### Finding a specified band gap among crystals of two elements

Aim of this experiment: find, among 12 crystals of two elements, one with a band gap of 3.2 eV (tolerance 0.1 eV). Method: WC in PySCF, one candidate after the other. All structures come from a preceding relaxation carried out with PBEsol.

We already know the mean atomic mass of all candidates, as listed here.

| candidate | structure | mean atomic mass (u) |
|---|---|---|
| TiO2 | fluorite | 26.6 |
| GdB6 | Pm-3m | 31.7 |
| AlN | zinc blende | 20.5 |
| Ta2C | CdI2 type | 124.6 |
| MoP | WC type | 63.5 |
| AlP | wurtzite | 29.0 |
| SnC | P6_3mc | 65.4 |
| Al2S3 | R-3c | 30.0 |
| BN | wurtzite | 12.4 |
| NbCu | CsCl type | 78.2 |
| SiGe | zinc blende | 50.4 |
| ZrN | rock salt | 52.6 |

To guide the choice, we rely on a trend seen in earlier results for crystals of two elements: where the mean atomic mass is higher, the band gap is mostly smaller. For MoP, the first candidate, the band gap is 0.0 eV. Since we are below the target, we move to a lower mean atomic mass. BN, at 12.4 u, gives 5.1 eV. Joining the two latest results by a straight line, we expect the target near a mean atomic mass of 31.4 u. We take GdB6, whose mean atomic mass of 31.7 u is nearest, and obtain 0.0 eV. A straight line through the last two results puts the target at a mean atomic mass of about 19.6 u. Of the remaining candidates, AlN (20.5 u) comes nearest. It gives 3.2 eV. That meets the target of 3.2 eV, so the search stops with this crystal.